### The pressure needed for a target mean nearest-neighbour distance in ScGaCu2O4 (P-3m1)

We want the pressure at which ScGaCu2O4 (P-3m1) has a mean nearest-neighbour distance of 1.869 Å, to within 0.002 Å. To find it we run r2SCAN in the unnamed code at several settings. Only 0, 3, 6 and 12 GPa are available as settings for a run.

At 0 GPa the result is 1.888 Å. Our last value was too high, and since pressure usually brings the atoms closer together, we know where to look next. The run at 3 GPa gives 1.879 Å.

The linear estimate from the two latest results is about 6.3 GPa. At 6 GPa, the nearest available setting, the result is 1.870 Å. That is within the tolerance, so the search ends here.